Runs with PBEsol in VASP 6.6.1 determine at which strain along [0001] under uniaxial stress the volume per atom of Al4C3 (R-3m) equals 11.574 Å³, within 0.020 Å³. For this question, the workflow performs runs at -2, -1, 0, +1 and +2 % and at no intermediate setting.

The search begins at 0 %, with a result of 11.486 Å³. The value so far is too low. Since stretching a crystal usually gives it more volume, the search moves to +1 %, which gives 11.575 Å³. That is within the tolerance, which ends the search after two runs.